Target: a minimum direct gap of 4.23 eV, within 0.10 eV. Candidates: 14 crystals of three elements. Method: PBE+D3(BJ) in GPAW, one candidate per run. Structures come from a prior relaxation with PBEsol.

Each candidate's mean atomic mass is known in advance and listed below.

```
candidate  structure  mean atomic mass (u)
GeSnSe4          I-4                    85
AgNO3           R-3c                    34
MgAl2O4         Imma                    20
Mg2ZnO3         Pmmm                    27
ZnBeO2         I-42d                    27
GaInO3           R-3                    47
AlIn2Sb3       I-4m2                   104
Si5GeN8           Pm                    23
AlPO4           P2_1                    20
Ge2N2O        Cmc2_1                    38
MgCdTe2        I-42d                    98
Al3As2P         P3m1                    44
GaAlP2          P3m1                    40
Mg4Se3S           Pm                    46
```

The choice draws on earlier results for crystals of three elements: there, a higher mean atomic mass usually comes with a smaller minimum direct gap.

First calculated is ZnBeO2: 2.80 eV. This is too low, so the next candidate has a lower mean atomic mass: MgAl2O4, at 20 u. It gives 4.79 eV. The last two results, joined by a straight line, place the target at a mean atomic mass of about 22 u. Si5GeN8, at 23 u, is nearest and gives 4.27 eV. This is the crystal the search was looking for.